Using GPAW with HSE06@PBE, 10 films that contain selenium are screened one at a time for an ionisation energy of 6.37 eV, within 0.06 eV. Prior to the calculations, each structure was relaxed with PBE.

Known values of the band gap, from earlier calculations, are as follows.

| candidate | crystal structure | film | band gap (eV) |
|---|---|---|---|
| Zn2CdSe2S(010) | Cm | 8.1 Å | 2.67 |
| LaSeBr(010) | Pnma | 9.0 Å | 3.38 |
| Ga2SeS2(100) | Imm2 | 5.6 Å | 2.69 |
| SnSeS(110) | Imma | 13.5 Å | 1.21 |
| ZnCd2SeS2(11-20) | P3m1 | 6.2 Å | 2.66 |
| Cs3RbAg2Au6Se6(010) | – | 11 Å, Ag at the surface | 1.91 |
| ZnSe(10-10) | wurtzite | 10.5 Å | 2.57 |
| Ge2Sn2Te3Se(010) | Cm | 6.5 Å | 1.01 |
| Zn2SeS(11-20) | R3m | 4.0 Å | 3.65 |
| Zn3Se2S(11-20) | P3m1 | 6.0 Å | 3.05 |

Within films that contain selenium, the band gap and the ionisation energy have tended to rise together: those with a larger band gap mostly have a higher ionisation energy. This informs the choice.

Zn2SeS(11-20) was calculated first and gives 6.76 eV. Too high. Moving to a smaller band gap, the next candidate is Zn3Se2S(11-20) (3.05 eV), which gives 6.55 eV. The next choice follows a straight line through the last two results, which reaches the target at a band gap near 2.54 eV. Nearest remaining is ZnSe(10-10) (2.57 eV), with 6.37 eV. The crystal meets the requirement, so no further candidates are checked. Total: three runs.